### Selecting from crystals of three elements by formation energy

Sought is the one among 9 crystals of three elements whose formation energy equals -2.39 eV/atom within 0.04 eV/atom. Each candidate is calculated in turn with MACE-MPA-0 using MACE. Listed below is the mean nearest-neighbour distance for each candidate, as found in earlier calculations.

```
candidate         structure  mean nearest-neighbour distance (Å)
BaBe2As2             I4/mmm                                 2.57
Eu2Al3Ga               R-3m                                 3.00
Al7GaAu4                R3m                                 2.62
CdPbSe2                P3m1                                 2.77
YZr2V                  P3m1                                 2.96
AlIn3As4                 Pm                                 2.58
Y3InN4                 R-3m                                 2.42
ZrSnO3     cubic perovskite                                 2.27
AlCoRu                 I4mm                                 2.50
```

Earlier results for crystals of three elements show that those with a larger mean nearest-neighbour distance mostly also have a higher formation energy. This guides the choice of candidates.

The first candidate is Al7GaAu4, with a formation energy of -0.41 eV/atom. Too high. Moving to a smaller mean nearest-neighbour distance, the next choice is ZrSnO3 (2.27 Å), which yields -2.41 eV/atom. With this crystal found, the search is complete after two runs.